# Screening crystals of space group Immm by density

Among 9 crystals of space group Immm, which one reaches a density of 8.9 g/cm³ within 0.1 g/cm³? The density is calculated for a single candidate at a time, using CHGNet 0.3.0 in the chgnet package. Each candidate comes with a known mean atomic mass, as listed below.

```
candidate  mean atomic mass (u)
Co2NiSi6                     38
AlGa2N3                      35
Y2AlN3                       41
Sr2CdPt2                    136
Si2GeSnO8                    31
Rb2PtS2                      86
Li2PdO2                      30
AlNiF5                       26
VSn3O8                       45
```

Among crystals of space group Immm, a higher mean atomic mass has mostly gone together with a higher density in earlier results. This helps us decide which candidate to try. Our first choice is Li2PdO2. Its density is 4.7 g/cm³. That is too low, so next comes a crystal with a higher mean atomic mass: Sr2CdPt2, whose mean atomic mass is 136 u. It gives 8.9 g/cm³. This crystal meets the target of 8.9 g/cm³ within the tolerance, which ends the search after two runs.